For ScFeBi2O6 (R3), the density should reach 7.917 g/cm³, give or take 0.008 g/cm³. The setting varied is the strain along [0001] under uniaxial stress, and each run uses PBEsol in the unnamed plane-wave code. Runs are available only at the following settings: -1.5, -0.75, 0, +0.75 and +1.5 %.

The first calculation is done at 0 % and comes out at 7.899 g/cm³.

At this point the value is too low. We know that stretching a crystal usually lowers its density. Following that, the next choice is -0.75 %, and the result is 7.938 g/cm³.

Between -0.75 % and 0 % there is no available setting, and neither of them comes within the tolerance of the target. The target, 7.917 g/cm³, still lies between their two results. The closer of the pair is 0 %, at 7.899 g/cm³, and a straight-line estimate places the target at about -0.35 %.